### Tuning the minimum optical phonon frequency of GaInSbAs (R3m) by pressure

The question is at which pressure the minimum optical phonon frequency of GaInSbAs (R3m) reaches 33.47 cm⁻¹, to within 0.60 cm⁻¹. We answer it by calculation with PET-OMat-S in UPET. It is worth stating the constraint explicitly: the only settings available for runs are 0, 2, 4 and 6 GPa.

At 0 GPa, the starting point, the result is 40.19 cm⁻¹.

With the first run at one end of the range and its value too high, there is only one direction left to search. 2 GPa comes next and yields 36.60 cm⁻¹.

A linear estimate from the last two runs puts the target at roughly 3.7 GPa. The nearest setting is 4 GPa, which gives 33.35 cm⁻¹.

This is within the tolerance, and the search is complete after three runs.